Aim: a crystal among 11 crystals of space group P4/mmm with a density of 13.02 g/cm³, within 0.30 g/cm³. Method: PET-OMat-S in UPET, one candidate at a time.

Known beforehand is the mean atomic mass of each candidate, as listed here:

```
candidate,mean atomic mass (u)
VIr,121.58
Mg6Zn2CN,30.26
Ti2Ta5Ru7,122.00
Mn6PtIrN2,74.49
CsYSn2O6,55.52
TaNb3,114.92
LiAl3Ni12,49.51
Ti3Ni2Mo,59.49
La6AlAs,116.92
DyIn5Rh,119.93
LiScNi2O4,29.16
```

I guide the choice by a trend seen in earlier results for crystals of space group P4/mmm: those with a higher mean atomic mass mostly have a higher density.

My first calculation is for TaNb3. It gives 10.44 g/cm³. The last value is too low. I continue with Ti2Ta5Ru7, whose mean atomic mass of 122.00 u is higher, and get 12.99 g/cm³. This crystal is the one I was looking for, so the search ends here.